At which biaxial strain in the (010) plane does the in-plane stress of Ti3CN2 (Immm) reach -11.70 GPa, within 1.00 GPa? I answer this question with calculations using GFN1-xTB in tblite 0.8.0. Calculations are available only at the following settings: -2.4, -1.2, +1.2 and +2.4 %.

I started the search at +1.2 %, where the value comes out as 4.72 GPa.

The value so far is too high. Since more stretching needs more tensile stress, I move to -1.2 %, which gives -5.33 GPa.

On a linear estimate from the last two runs, the target lies at about -2.7 %. The next run was therefore at -2.4 %, which is as close as the settings allow, and it gives -11.43 GPa.

The search ends at -2.4 % with -11.43 GPa, within tolerance of the target, after three runs.